Screening films that contain oxygen for a target surface energy

The question here is which of 12 films that contain oxygen has a surface energy of 0.97 J/m², within 0.06 J/m², where the surface energy is calculated with PBE+D3(BJ) in CP2K one candidate at a time. We start from the mean nearest-neighbour distance of each candidate, which earlier calculations provide, as shown in the following table.

| candidate | crystal structure | film | mean nearest-neighbour distance (Å) |
|---|---|---|---|
| GeSnO4(001) | P-42_1m | 12.2 Å | 1.9571 |
| GeO2(100) | rutile | 4.4 Å | 1.8446 |
| AlGaO3(10-11) | R-3 | 8.1 Å | 1.8150 |
| SiO2(0001) | P3_221 | 5.5 Å | 1.5791 |
| Bi2TeO2(101) | I4/mmm | 7.6 Å | 2.4022 |
| Zn3SO2(100) | Imm2 | 6.9 Å | 1.9900 |
| CeO2(111) | fluorite | 6.3 Å | 2.3421 |
| In2Si2O7(110) | C2/m | 10.3 Å | 1.7333 |
| AlInO3(001) | C2/m | 11.7 Å | 1.8423 |
| In2O3(0001) | R-3c | 9.8 Å | 2.1074 |
| Ga2SiGeO7(010) | Cm | 8.1 Å | 1.7502 |
| NaLaO2(11-20) | R-3m | 7.2 Å | 2.2864 |

Among films that contain oxygen, a larger mean nearest-neighbour distance has mostly gone together with a lower surface energy in earlier results. We use this to choose the next candidate.

The first candidate is In2O3(0001), and its surface energy comes out as 1.34 J/m². The target lies below this value. The next crystal should have a larger mean nearest-neighbour distance, and NaLaO2(11-20), at 2.2864 Å, is chosen. Its result is 1.28 J/m². Because the result is too high, we choose Bi2TeO2(101) next, whose mean nearest-neighbour distance of 2.4022 Å is larger. Its value is 0.77 J/m². The linear estimate from the last two results is a mean nearest-neighbour distance of about 2.3568 Å, so we take CeO2(111), whose mean nearest-neighbour distance of 2.3421 Å is nearest among those left. It gives 1.00 J/m². With this result the search is complete, as this crystal is the one we set out to find.